Task: pick out, from 13 crystals of two elements, one with a maximum zone-centre phonon frequency without LO shift of 481.2 cm⁻¹ (within 10.0 cm⁻¹). The maximum zone-centre phonon frequency without LO shift comes from PET-OMAD-S runs in UPET 0.3.1, one crystal per run.

We start from the mean atomic mass, which is known for all candidates:

| candidate | structure | mean atomic mass (u) |
|---|---|---|
| CaAl2 | cubic Laves | 31 |
| Si3Ge | Fmm2 | 39 |
| TiIr3 | I4/mmm | 156 |
| GaP | Pa-3 | 50 |
| HfPd | Cmcm | 142 |
| RuTe2 | Pa-3 | 119 |
| VMo4 | Fmmm | 87 |
| NbH2 | fluorite | 32 |
| Nb3Ag | P2/m | 97 |
| NaAg2 | cubic Laves | 80 |
| LaAg | CsCl type | 123 |
| CoAs | NiAs type | 67 |
| Ge3Sb4 | Fd-3m | 101 |

For crystals of two elements, earlier results link mean atomic mass and maximum zone-centre phonon frequency without LO shift. Where the mean atomic mass is higher, the maximum zone-centre phonon frequency without LO shift is mostly lower. That steers the search.

We begin with LaAg. It gives 98.7 cm⁻¹. Too low. The next candidate should have a lower mean atomic mass. We take CoAs (67 u), which gives 322.4 cm⁻¹. A lower mean atomic mass should bring the value up. So we try GaP, at 50 u. The result is 363.4 cm⁻¹. The value falls short. We choose NbH2 next, since its mean atomic mass, 32 u, is lower. It gives 1283.2 cm⁻¹. The last two results, joined by a straight line, point to a mean atomic mass of roughly 48 u. Next: Si3Ge (39 u), result 485.4 cm⁻¹. This crystal meets the target of 481.2 cm⁻¹. The search is complete.